Here's the question. We have 13 crystals that contain calcium. Which one has a Young's modulus of 116.11 GPa, within 3.00 GPa? We calculate the Young's modulus with LDA in CP2K 2026.2, one candidate at a time. Earlier calculations gave the mean nearest-neighbour distance for every candidate. The table lists them.

| candidate | structure | mean nearest-neighbour distance (Å) |
|---|---|---|
| CaCdHg6S8 | P-42m | 2.530 |
| Ca6PbBiN2 | Fm-3m | 2.602 |
| Ca3ZnO4 | Pm-3m | 2.310 |
| CaCd | CsCl type | 3.223 |
| Ca4Sb2O | I4/mmm | 2.626 |
| Ca2TeSe | P4/mmm | 3.019 |
| Ca3PCl3 | Pm-3m | 2.785 |
| Ca4As2O | I4/mmm | 2.526 |
| Ca4Bi2O | I4/mmm | 2.651 |
| CaIn2O4 | spinel | 2.192 |
| Ca2Ge | antifluorite | 3.065 |
| CaTe | rock salt | 3.115 |
| Ca4P2O | I4/mmm | 2.489 |

For crystals that contain calcium, a larger mean nearest-neighbour distance mostly goes with a lower Young's modulus. That is what earlier results show. So it guides our choice. Start with CaTe. It comes out at 71.98 GPa. The value is too low, so we move to a smaller mean nearest-neighbour distance. We take Ca3PCl3 (2.785 Å) and get 77.68 GPa. Too low. So next we want a smaller mean nearest-neighbour distance. That's Ca4As2O, at 2.526 Å. It gives 114.85 GPa. That is close enough to 116.11 GPa. We are done after three runs.